### Matching a required effective electron mass within a set of crystals of space group C2/m

The objective was an effective electron mass of 0.30 mₑ, within 0.01 mₑ, from one of 10 crystals of space group C2/m. Candidates were calculated one after another in SIESTA with LDA. Before these calculations, all structures were relaxed with PBEsol. The table below records the band gap of each candidate, as obtained in earlier calculations.

```
candidate    band gap (eV)
Sc2SiGeO7              4.3
ZnSnO3                 1.4
Si3GeO8                3.7
GaInO3                 1.5
NaLiS2                 1.2
MgGeO3                 2.4
Li2GaInO4              2.8
Y2Si2O7                4.8
Y2Al4GaInN8            0.7
Rb2CaHfSe4             0.8
```

Among crystals of space group C2/m, earlier data showed band gap and effective electron mass mostly rising together: a larger band gap usually meant a larger effective electron mass. Candidates were picked accordingly.

The search started with GaInO3, which gave 0.20 mₑ. Since the value fell short of the target, MgGeO3 was chosen for its larger band gap of 2.4 eV. The result was 0.31 mₑ. This crystal matched the requirement, and the search ended after two runs.